I want to find the share of Sr replaced by Pb at which SrAlGeH (P3m1) has a lattice parameter a of 4.2288 Å, within 0.0010 Å. For this, I run PBEsol calculations in GPAW. My calculations are restricted to the settings 0, 33.3, 66.7 and 100 %, so I cannot evaluate any value in between.

Run 1 is at 100 %. It gives 4.2153 Å. The first run, at the extreme end of the available settings, gave a result that was too low, so only the settings on one side of it remain. I continue with 33.3 %, which gives 4.2287 Å. This is within the tolerance, so I stop here.